## Setting the in-plane stress of ScBN2 (Cm) by adjusting the biaxial strain in the (001) plane

At which biaxial strain in the (001) plane does the in-plane stress of ScBN2 (Cm) reach -3.348 GPa, within 0.600 GPa? Calculations with CHGNet 0.3.0 in the chgnet package answer this. Only the settings -2, -1, +1 and +2 % are available for the runs, so the answer has to be one of these.

At -2 %, the first calculation gives -6.688 GPa.
It is known that more stretching needs more tensile stress. Since the value so far is too low, this points the search toward +1 %, and that setting gives 2.846 GPa.
From a straight line through the two latest points, the target should be near -0.9 %. At -1 %, the nearest possible setting, we get -3.293 GPa.
That result is close enough to -3.348 GPa, and the search stops after three runs.